## How I found the thickness of a film with (10-10) faces for a chosen ionisation energy in BP (wurtzite)

At what thickness of a film with (10-10) faces does BP (wurtzite) reach an ionisation energy of 4.93 eV, within 0.01 eV? I worked it out with PBEsol calculations in GPAW 26.7.0. The only settings I can do runs at are 8.3, 11, 13.8 and 16.5 Å.

At 8.3 Å the first calculation gives 5.12 eV.

With the first run placed at one end of the range of settings and its result too high, all remaining candidates lie on a single side. Among them, 11 Å comes next, and it gives 5.00 eV.

That step went the right way but not far enough, so I went further, to 16.5 Å. It gives 4.89 eV.

Because 11 Å and 16.5 Å enclose the target, I went to 13.8 Å, which lies between them. The result is 4.93 eV.

Since this is within the tolerance, I ended the search here.